**Which of the crystals of space group Cmc2_1 meets a target formation energy**

The aim is to find, among 9 crystals of space group Cmc2_1, one with a formation energy of −0.7144 eV/atom, give or take 0.0400 eV/atom. Candidates are calculated one by one with MACE-MPA-0+D3(BJ) in MACE. Earlier calculations already give the mean nearest-neighbour distance of each candidate:

| candidate | mean nearest-neighbour distance (Å) |
|---|---|
| TaBiO4 | 2.0256 |
| Zn2CdSe3 | 2.4909 |
| Zn2CdS3 | 2.3666 |
| Ge2N2O | 1.7991 |
| Zn2CdTe3 | 2.6808 |
| H2O | 1.0107 |
| Zn3Te2S | 2.4402 |
| SiP | 2.2626 |
| Zn2CdO3 | 2.0219 |

The choice is guided by a trend seen earlier for crystals of space group Cmc2_1: those with a larger mean nearest-neighbour distance tend to have a higher formation energy.

The first candidate is SiP, with a formation energy of −0.1523 eV/atom.

The result is above the target. Moving to a smaller mean nearest-neighbour distance, we try Ge2N2O (1.7991 Å), which gives −0.6939 eV/atom.

That is a match, which ends the search after two runs.